For AlIn2N3 (P-3m1), the volume per atom is to be brought to 10.981 Å³ within 0.020 Å³ by choosing the strain along [0001] under uniaxial stress. Runs use PBEsol in VASP. No setting other than -2.4, -1.2, 0, +1.2 and +2.4 % can be run.

First run at 0 %: the result is 11.141 Å³. So far the result is too high. It is known that stretching a crystal usually gives it more volume. The search therefore moves to -1.2 %, which gives 11.060 Å³. Drawing a straight line through the last two results puts the target near -2.4 %. At -2.4 %, the nearest available, the value is 10.984 Å³. That meets the target of 10.981 Å³ within the tolerance, so no further runs are needed.